### Selecting from antimony-doped crystals for a required substitution energy

Using MACE-MPA-0 in MACE, we calculate the substitution energy of 10 antimony-doped crystals one after the other until one of them comes within 0.200 eV of 4.208 eV.

We start from results that are already available. Earlier calculations give the following values of distance to the site's neighbours for the candidates.

```
candidate   crystal structure                                                             defect  mean distance to neighbours (Å)
Si5GeN8                   I-4                                         Sb-doped, cell of 28 atoms                           2.0400
Si2GeO6                    C2                                         Sb-doped, cell of 36 atoms                           1.9784
SiGe6                      Cm                                         Sb-doped, cell of 28 atoms                           2.6329
MgZn3TeS3                P3m1                                         Sb-doped, cell of 32 atoms                           2.5810
TaSi2                  P6_422                                         Sb-doped, cell of 27 atoms                           2.9183
Si2GeSn3N8                 Pm                                         Sb-doped, cell of 28 atoms                           1.9872
Si2GeSn                 P-4m2  Sb-doped, +2% biaxial strain in the (001) plane, cell of 32 atoms                           2.6416
Si11Sn                   P3m1                                         Sb-doped, cell of 48 atoms                           2.5915
Ga4PN3                  P-43m                                         Sb-doped, cell of 32 atoms                           2.5614
TiSiO4                     P2                                         Sb-doped, cell of 36 atoms                           1.9718
```

In antimony-doped crystals, as earlier results show, the substitution energy mostly decreases as the distance to the site's neighbours becomes larger. This served as our guide in the search. For Sb-doped Si2GeSn, the first candidate, the calculated substitution energy is 0.190 eV. The last result falls short, so we go to Sb-doped TiSiO4, where the distance to the site's neighbours is smaller (1.9718 Å). The calculation gives 6.242 eV. To bring the value down, we take Sb-doped Ga4PN3, which has a larger distance to the site's neighbours (2.5614 Å). This gives 1.822 eV. Too low, so we move to a smaller distance to the site's neighbours. The candidate Sb-doped Si2GeSn3N8 has 1.9872 Å and gives 4.189 eV. This is within the tolerance of the target value, so this crystal is the one we wanted and no further candidates need to be checked.